This section follows a search for the biaxial strain in the (0001) plane that brings the Fermi velocity of BaAlGe (P-6m2) to 4.542 ×10⁵ m/s, with a tolerance of 0.007 ×10⁵ m/s, based on PBE+D3(BJ) runs in Quantum ESPRESSO 7.5. Runs are available at 0, +0.75, +1.5 and +2.25 % and at no other settings, which means the setting in question can only be one of these.

A first calculation at +2.25 % yields 4.645 ×10⁵ m/s. The first run sat at one end of the available settings, and its value came out too high. That left settings on one side only, so the search moved to +0.75 %, which gave 4.541 ×10⁵ m/s.

The result is within the tolerance of the target, which concludes the search. An interpolation between the runs places the exact value of 4.542 ×10⁵ m/s at roughly +0.764 %.